The aim is to find the pressure at which AlRh (CsCl type) has a maximum zone-centre phonon frequency without LO shift of 302.5 cm⁻¹, within 2.0 cm⁻¹. The maximum zone-centre phonon frequency without LO shift is calculated with r2SCAN in GPAW 26.7.0. Calculations are available only at 0, 3, 6 and 12 GPa.

The first run, at 0 GPa, gives 286.4 cm⁻¹. The first run sat at the limit of the available settings and fell short of the target. The next run, with 6 GPa, gives 302.9 cm⁻¹. This run is within the tolerance, and the search concludes after two runs. Interpolating between the runs gives about 5.85 GPa for exactly 302.5 cm⁻¹.